The question now is which of 13 crystals that contain zirconium has a volume per atom of 14.75 Å³, to within 0.20 Å³. I calculate the volume per atom with PBEsol in VASP 6.6.1, one candidate at a time.

What I have to start with is the mean atomic mass of each candidate, listed below.

```
candidate	structure	mean atomic mass (u)
Zr2PC	P-3m1	56.36
ZrV2Si2	I4/mmm	49.86
Zr2VN	P6_3/mmc	61.85
ZrSnC2	P-4m2	58.49
ZrO2	I4_1/amd	41.07
Li2ZrSiO5	P4/nmm	23.69
ZrNb4VN6	P3m1	49.82
ZrSi5N8	Pm	24.55
BaSrZrHfO6	P4/mmm	59.07
SrZrCo2O6	P4/mmm	39.27
ZrSiC2	P6_3mc	35.83
ZrHf2CN2	P-3m1	81.37
ZrTi6PtSi8	Pm	49.89
```

Earlier results tell me that, for crystals that contain zirconium, the volume per atom mostly follows the mean atomic mass. This guides which candidate I try next.

Starting with Li2ZrSiO5, I get 10.90 Å³.

The value falls short, so I look for a higher mean atomic mass and pick ZrTi6PtSi8, at 49.89 u. Its result is 14.87 Å³.

The result lies within the tolerance of the target, which makes this the crystal I wanted.